Calculations with rev-vdW-DF2 in CP2K were run on one candidate at a time to find which of 10 crystals of space group R3m that contain oxygen had a band gap of 1.18 eV, within 0.08 eV.

The following values of volume per atom, one per candidate, came from earlier calculations.

| candidate | volume per atom (Å³) |
|---|---|
| ScZnInO4 | 12.97 |
| PdSO | 16.31 |
| ScAlO3 | 10.52 |
| BaZrO2 | 20.76 |
| GaInO3 | 12.59 |
| NiSO | 13.45 |
| SrTiO3 | 12.17 |
| ScGaO3 | 11.83 |
| LuGaO3 | 12.98 |
| PtSO | 17.08 |

Among crystals of space group R3m that contain oxygen, a larger volume per atom had mostly gone with a smaller band gap in earlier results, and the choice was guided by this.

The first calculation, for ScZnInO4, gave 1.67 eV.

The value was too high. The search moved to a larger volume per atom with NiSO (13.45 Å³), which gave 0.00 eV.

The result was below the target, so the next candidate had a smaller volume per atom. This was LuGaO3 (12.98 Å³), which gave 1.18 eV.

The tolerance was met with this crystal, and the search ended.